## Selecting from crystals of two elements by their minimum direct gaps

Which of 11 crystals of two elements has a minimum direct gap of 3.93 eV, within 0.30 eV? To find out, the minimum direct gap is calculated with TPSS in Quantum ESPRESSO 7.5 for one candidate at a time. The structures used here are those obtained from a preceding relaxation with r2SCAN.

Each candidate's mean atomic mass is known beforehand and appears in the table below.

<table>
<tr><th>candidate</th><th>structure</th><th>mean atomic mass (u)</th></tr>
<tr><td>CaF2</td><td>fluorite</td><td>26.0</td></tr>
<tr><td>Rb2S3</td><td>Cmc2_1</td><td>53.4</td></tr>
<tr><td>WO3</td><td>Cmcm</td><td>58.0</td></tr>
<tr><td>BaH2</td><td>rutile</td><td>46.4</td></tr>
<tr><td>BeF2</td><td>fluorite</td><td>15.7</td></tr>
<tr><td>SiO2</td><td>P6_222</td><td>20.0</td></tr>
<tr><td>ZnO</td><td>wurtzite</td><td>40.7</td></tr>
<tr><td>MgF2</td><td>fluorite</td><td>20.8</td></tr>
<tr><td>ZrO2</td><td>fluorite</td><td>41.1</td></tr>
<tr><td>HfO2</td><td>fluorite</td><td>70.2</td></tr>
<tr><td>PtS</td><td>P4_2/mmc</td><td>113.6</td></tr>
</table>

Earlier results for crystals of two elements show that those with a higher mean atomic mass mostly have a smaller minimum direct gap. This trend guides the choice of candidates. A first calculation, for BeF2, yields a minimum direct gap of 8.01 eV. The result lies above the target. The next candidate therefore has a higher mean atomic mass, namely WO3 at 58.0 u, and gives 1.58 eV. Drawing a straight line through the last two points, one expects the target at a mean atomic mass of roughly 42.5 u. The nearest remaining crystal is ZrO2, with 41.1 u, which yields 3.92 eV. With this result inside the tolerance, the search among the crystals stops here.